The goal is a crystal with a density of states near the Fermi level of 0.79 states/eV per atom, within 0.02 states/eV per atom, from a pool of 10 crystals that contain tantalum. Calculations with HSE06, run in the unnamed plane-wave code, check the candidates one by one. These calculations start from structures that had already been relaxed with r2SCAN. The mean atomic masses of all candidates are known from the start:

| candidate | mean atomic mass (u) |
|---|---|
| ZrTaNbRu3 (P4mm) | 111 |
| Ta3Mo2 (I4/mmm) | 147 |
| Mg2TaPt3 (P4/mmm) | 136 |
| Ta2P3 (P-6m2) | 91 |
| Ti2TaBi (P4/mmm) | 121 |
| ZrTaMoSi6 (P2) | 60 |
| Hf2TaSi2 (P4/mbm) | 119 |
| Ta2NbN3 (Amm2) | 83 |
| Ta2Si3Ge (Amm2) | 86 |
| TaWMo2N4 (Pmm2) | 77 |

Among crystals that contain tantalum, a higher mean atomic mass has mostly gone with a higher density of states near the Fermi level in earlier results, and the search uses this to pick candidates.

1. For Mg2TaPt3, the first candidate, the result is 0.33 states/eV per atom.
2. That is too low, so the next candidate should have a higher mean atomic mass: Ta3Mo2, at 147 u. It gives 0.79 states/eV per atom.

This crystal meets the target, and the search stops here.